We sought which of 13 crystals of space group R3 has a volume per atom of 9.9 Å³, within 0.4 Å³, calculating the volume per atom one candidate at a time with PBEsol in VASP 6.6.1. The mean atomic mass of each candidate, which was already known, is listed in the following table.

```json
[
  {"candidate": "HfAl2SnO6", "mean atomic mass (u)": 45},
  {"candidate": "AlGa2InS6", "mean atomic mass (u)": 47},
  {"candidate": "Ru4Ge3Pb", "mean atomic mass (u)": 104},
  {"candidate": "NaTiSnBiO6", "mean atomic mass (u)": 49},
  {"candidate": "GdGa3O6", "mean atomic mass (u)": 46},
  {"candidate": "YSc3O6", "mean atomic mass (u)": 32},
  {"candidate": "Sc2AlGaS6", "mean atomic mass (u)": 38},
  {"candidate": "LiV2HO6", "mean atomic mass (u)": 21},
  {"candidate": "NaLiGeTeO6", "mean atomic mass (u)": 33},
  {"candidate": "VBe2BO6", "mean atomic mass (u)": 18},
  {"candidate": "Nb3V3GaGe", "mean atomic mass (u)": 72},
  {"candidate": "NaLiTiMoO6", "mean atomic mass (u)": 27},
  {"candidate": "Cr2AlGaO6", "mean atomic mass (u)": 30}
]
```

In earlier results for crystals of space group R3, crystals with a higher mean atomic mass mostly had a larger volume per atom as well, which guides the selection here.

The search starts with VBe2BO6, which yields a volume per atom of 8.7 Å³. With the result below the target, we turned to NaLiTiMoO6, whose mean atomic mass of 27 u is higher, and found 10.8 Å³. A linear estimate from the last two results places the target near a mean atomic mass of 23 u. The closest remaining candidate is LiV2HO6, with 21 u. It gives 9.3 Å³. The search therefore concludes without finding a suitable crystal. According to the guiding rule and the values obtained so far, the mean atomic mass of the wanted crystal should lie between 21 u and 27 u, but every untried candidate lies outside this window. The nearest value, 9.3 Å³, was found for LiV2HO6.